The aim is to find, among 17 films that contain phosphorus, one with an electron affinity of 3.091 eV, within 0.030 eV. Candidates are calculated one after another with HSE06 in VASP. The structures were relaxed with a different method, PBE, before these calculations. Earlier calculations give the band gap for each candidate, as listed below.

| candidate | crystal structure | film | band gap (eV) |
|---|---|---|---|
| Al4GaP5(11-20) | R3m | 3.9 Å | 2.960 |
| Al4InAs2P3(010) | Cm | 4.0 Å | 2.798 |
| AlIn2P3(11-20) | P3m1 | 8.2 Å | 2.145 |
| Al2InAs2P(100) | Imm2 | 4.1 Å | 2.605 |
| In2AsP(11-20) | R3m | 8.6 Å | 1.632 |
| In2PN(11-20) | P3m1 | 5.8 Å | 1.279 |
| Al2GaAs2P(100) | Imm2 | 8.0 Å | 1.966 |
| Al2AsP(11-20) | R3m | 17.9 Å | 1.687 |
| Al3As2P(11-20) | P3m1 | 4.0 Å | 2.786 |
| AlP(0001) | R-3m | 6.6 Å | 2.982 |
| AlInP2(11-20) | R3m | 16.2 Å | 1.910 |
| AlB2AsP2(11-20) | P3m1 | 3.5 Å | 2.233 |
| Al5AsP3N(100) | – | 8 Å, N at the surface | 2.047 |
| AlGa2B2P5(11-20) | R3m | 7.2 Å | 1.662 |
| In2SbP(11-20) | P3m1 | 6.7 Å | 1.301 |
| In2B2SbP3(11-20) | – | 7 Å, Sb at the surface | 0.966 |
| Al3Sb2P(100) | I-4m2 | 4.2 Å | 1.911 |

Previous results for films that contain phosphorus suggest a link: a larger band gap mostly comes with a smaller electron affinity. The choice of candidates follows this.

First comes AlIn2P3(11-20), with an electron affinity of 3.725 eV. The result is above the target. A crystal with a larger band gap is next, AlP(0001) at 2.982 eV, and it gives 3.101 eV. That matches the target of 3.091 eV, so this is the crystal sought. The search stops here.